Search for the biaxial strain in the (10-10) plane that gives Mo6SnS8 (R-3) the wanted mean nearest-neighbour distance

Calculations with PBEsol (VASP 6.6.1) were used to establish which biaxial strain in the (10-10) plane brings the mean nearest-neighbour distance of Mo6SnS8 (R-3) to 2.4218 Å, with a tolerance of 0.0007 Å. Runs are restricted to -0.8, 0, +0.8 and +1.6 %.

Starting at +1.6 %, the calculation yields 2.4264 Å.

Because stretching a crystal usually moves its atoms apart, a result that is too high points to +0.8 % as the next setting. That run gives 2.4218 Å. Since this is within the tolerance, no further runs are needed, and the search is complete after two runs.